# Mean nearest-neighbour distance of AlGaSbAs (R3m) as a function of biaxial strain in the (0001) plane

The target is a mean nearest-neighbour distance of 2.5300 Å ± 0.0010 Å for AlGaSbAs (R3m). The required biaxial strain in the (0001) plane is found from PET-OMAD-S runs in UPET. The accessible settings are restricted to 0, +0.8, +1.6 and +2.4 %.

Starting at 0 % gives 2.5174 Å. The result so far is too low. Given that stretching a crystal usually moves its atoms apart, +0.8 % is run next and yields 2.5236 Å. Linear estimation puts the target at about +1.63 %. The nearest setting available is +1.6 %, giving 2.5299 Å. The result lies within tolerance, so the search stops after three runs.